## Target band gap for Li2S (antifluorite): scan of biaxial strain in the (110) plane

Which biaxial strain in the (110) plane gives Li2S (antifluorite) a band gap of 3.394 eV within 0.006 eV? Runs with PBE in VASP 6.6.1 answer this. Of all settings, only 0, +1.2, +2.4 and +3.6 % can be used for runs.

Run 1 at +3.6 %: 3.270 eV. With the value from the extreme setting too low, the search moves inward to +1.2 %, which gives 3.349 eV. A straight line through the last two results points to about −0.2 %. The nearest setting, 0 %, gives 3.390 eV. That matches 3.394 eV within tolerance, and the search stops here, after three runs.